### Finding the biaxial strain in the (100) plane that gives Mg3ZnO4 (Pmmm) the wanted band gap

The question was at which biaxial strain in the (100) plane the band gap of Mg3ZnO4 (Pmmm) reached 4.703 eV, within 0.010 eV. I answered it with calculations using HSE06@PBE in GPAW. All structures had been relaxed with PBEsol first, and the calculations here were done on those. The set of settings open to calculation was -1, 0, +1 and +2 %, and nothing else.

The first run, at 0 %, gave 4.906 eV.

Too high, and one point was not enough to know the direction. A second run at +2 % gave 4.705 eV.

That matched the target of 4.703 eV within the tolerance, so I stopped.